## Finding a crystal with a target shear modulus among crystals that contain tin

This search asks which of 10 crystals that contain tin reaches a shear modulus of 59 GPa, with a tolerance of 2 GPa. The calculations use PET-OMat-S in UPET 0.3.1 and treat the candidates one by one. Before we start, it helps to look at what earlier calculations tell us. The following table gives the mean nearest-neighbour distance for each candidate.

| candidate | structure | mean nearest-neighbour distance (Å) |
|---|---|---|
| K4SnP2 | R-3m | 3.03 |
| Si9SnC2 | Cm | 2.10 |
| Ni5AgSn2 | Amm2 | 2.60 |
| Sn4Se3S5 | Cm | 2.64 |
| Ge4SnTe4S | R3m | 2.82 |
| Co2CuAgSn4 | P2/m | 2.60 |
| Mn6AlSn | P-6m2 | 2.55 |
| MgAuSn | half-Heusler | 2.82 |
| Si6SnPb | R3m | 2.46 |
| Si10GeSn | Cm | 2.39 |

For crystals that contain tin, earlier results suggest that a larger mean nearest-neighbour distance usually goes together with a lower shear modulus. This gives us a useful hint about which candidate to try next.

Our first choice is Ge4SnTe4S. Its shear modulus turns out to be 18 GPa.

To bring the value up toward the target, we pick a crystal with a smaller mean nearest-neighbour distance, namely Si10GeSn with 2.39 Å. It yields 52 GPa.

Since the result is too low, the next candidate should have a smaller mean nearest-neighbour distance. Si9SnC2, at 2.10 Å, gives 59 GPa.

So this is the crystal we were looking for, with a result close enough to 59 GPa. The search took three runs.